We search for the strain along [110] under uniaxial stress that brings the density of LaAlO3 (cubic perovskite) to 6.66 g/cm³ within 0.01 g/cm³, using PBEsol in VASP. Runs are available at -2, -1, 0, +1 and +2 % and at no other setting.

The first run, at -2 %, gives 6.70 g/cm³. With the value too high, the study turns to the side that the physics favours, because stretching a crystal usually lowers its density. It runs -1 % and obtains 6.66 g/cm³. The value is close enough to the target, so the search concludes after two runs.